Which share of Hf replaced by Zr brings the volume per atom of Hf6CN5 (C2/m) to 11.627 Å³, within 0.030 Å³, can be answered with r2SCAN calculations in VASP 6.6.1, and that is what was done here. Only 0, 16.7, 66.7, 83.3 and 100 % are available as settings for the runs.

A first calculation at 100 % comes out at 12.244 Å³. The first run used the setting at the very end of the range, and its result was too high, so the search continued with the settings on the only side left, beginning with 66.7 %. It gave 12.040 Å³. Continuing in the same direction to 16.7 %, since the previous step did not go far enough, gives 11.745 Å³. The change was in the right direction, though not enough of it, so the next run continues to 0 %. The result is 11.647 Å³. That falls within the tolerance, so no further runs are needed.